Which of the crystals that contain scandium has the effective hole mass we want

Among 8 crystals that contain scandium, which one has an effective hole mass of 0.534 mₑ, within 0.030 mₑ? We calculate the effective hole mass one candidate at a time with optB88-vdW in SIESTA 5.4.2. From earlier calculations we already know the minimum direct gap of each candidate, which is listed here:

```
candidate,structure,minimum direct gap (eV)
LiLu4ScS8,F-43m,1.92
Sc2Ge2S5,P-3m1,1.16
Sc2InN3,P-3m1,2.17
LiScO2,P4_12_12,4.30
Y6ScInN8,P2/m,0.53
LiScO2,P6_3/mmc,3.83
LiScS2,R-3m,2.38
KScZr2O6,P4/mmm,2.00
```

Earlier results for crystals that contain scandium show that a larger minimum direct gap mostly goes with a larger effective hole mass, and we use that to pick the next candidate.

Beginning with Sc2InN3, we get an effective hole mass of 0.422 mₑ.

We're below the target, so we pick LiScS2, whose minimum direct gap of 2.38 eV is larger. That gives 0.517 mₑ.

With that result, close to 0.534 mₑ, this crystal is the one the search was looking for.